A transverse speed of sound of 2.27 km/s, to within 0.03 km/s, is sought among 9 crystals that contain silver. Each candidate in turn is calculated with PBEsol in SIESTA 5.4.2.

Values of the volume per atom for all candidates, obtained in earlier calculations, are collected in the table below.

| candidate | structure | volume per atom (Å³) |
|---|---|---|
| ZnAg3 | R-3m | 16.053 |
| CuAg2Rh | Cmmm | 14.660 |
| Hf2CdAg | P4mm | 19.910 |
| YAg3B | Pm-3m | 17.385 |
| K3AgBr4 | Pm-3m | 31.290 |
| LiCuAg | Imma | 15.792 |
| AgInTe2 | P-4m2 | 33.664 |
| LaMg2Ag | Heusler | 22.943 |
| AgMo3 | Cu3Au type | 15.428 |

Among crystals that contain silver, a larger volume per atom has mostly gone with a lower transverse speed of sound in earlier results, and the choice of candidates is guided by this.

For ZnAg3, the first candidate, the transverse speed of sound comes out at 1.85 km/s. Since the result falls short of the target, CuAg2Rh is chosen next for its smaller volume per atom of 14.660 Å³. Its value is 2.28 km/s. Being within the tolerance, this crystal satisfies the search, and no further candidates are examined.